In this example we wanted to know at which pressure the lattice parameter a of LiBS2 (R3m) reached 3.33 Å, within 0.01 Å. We answered this with PBE calculations in VASP 6.6.1. We restricted ourselves to 0, 2, 4, 6 and 8 GPa, because no calculations could be carried out at any other setting.

As a starting point we chose 6 GPa. The result was 3.28 Å.

At this point the value was too low. We knew that pressure usually shortens the lattice parameters, so we chose 2 GPa as the next setting, on the side that this pointed to. It gave 3.34 Å.

This met the target of 3.33 Å within the tolerance, so we stopped.